The aim is to find the biaxial strain in the (110) plane that brings the volume per atom of CdS (zinc blende) to 26.152 Å³, with a tolerance of 0.030 Å³. Runs were done with PET-OMat-S in UPET 0.3.1. Only a fixed set of settings can be used for the runs, namely -0.75, 0, +0.75 and +1.5 %.

At +1.5 %, a value of 26.580 Å³ is obtained. The value so far is too high. Since stretching a crystal usually gives it more volume, the next run uses +0.75 %, which gives 26.363 Å³. A straight line through the last two runs reaches the target at about +0.02 %. The nearest available setting is 0 %, which gives 26.148 Å³. This falls within the tolerance, so the search is complete after three runs.